### Matching a required minimum direct gap within crystals that contain indium

A minimum direct gap of 0.421 eV, to within 0.100 eV, is sought among 14 crystals that contain indium. One candidate at a time is calculated with PBE in GPAW 26.7.0. The crystal structures were relaxed beforehand with PBEsol. For each candidate, the mean atomic mass is available in advance, as shown below.

| candidate | mean atomic mass (u) |
|---|---|
| AlInSbP (R3m) | 73.6 |
| Y3Sc2In3O12 (R3) | 44.7 |
| ScAlIn2As4 (P3m1) | 75.2 |
| AlIn2P3 (P3m1) | 58.3 |
| Y2Ga3InN6 (P31m) | 48.8 |
| ScAl2In3N6 (P3m1) | 44.0 |
| AlGaInSb3 (Imm2) | 96.1 |
| Ga5InN6 (R3) | 45.6 |
| AlIn4P5 (Cm) | 64.1 |
| InBiO3 (R-3) | 74.4 |
| AlInO3 (Cm) | 38.0 |
| Y2ScInN4 (P2/m) | 49.2 |
| LaScAlInO6 (I-4) | 42.2 |
| Sc3InO6 (R-3) | 34.6 |

Earlier results for crystals that contain indium show that a higher mean atomic mass mostly goes with a smaller minimum direct gap. This is used to guide the choice of candidates.

The search is begun with AlIn4P5, for which 1.070 eV is obtained. As the value lies above the target, ScAlIn2As4 is selected, having a higher mean atomic mass of 75.2 u. It gives 0.588 eV. The value exceeds the target. Next, AlGaInSb3 is chosen for its higher mean atomic mass (96.1 u), and 0.281 eV is obtained. On the basis of the results obtained and the rule by which the search was guided, the wanted crystal is expected to have a mean atomic mass between 75.2 u and 96.1 u. No untried candidate falls within this range, and the search is therefore closed without a match. The closest result, 0.281 eV, was obtained for AlGaInSb3.